Which biaxial strain in the (001) plane gives Zr2HfTiO8 (C222) a minimum direct gap of 2.878 eV, within 0.010 eV, is determined here by calculations with LDA in VASP 6.6.1. Runs could be performed at -3, -2, -1 and 0 % and at no other settings.

At -1 %, the first run yields 2.955 eV. A second run at -3 % is needed, because the value is too high and one run does not reveal which way to move. It gives 2.839 eV. A straight line through the last two runs reaches the target at about -2.3 %. The nearest available setting is -2 %, which gives 2.902 eV. For the neighbouring settings -3 % and -2 %, the results fall on either side of 2.878 eV and both lie outside the tolerance. -2 % is the closer, with 2.902 eV. A straight line between the two results meets the target at about -2.4 %.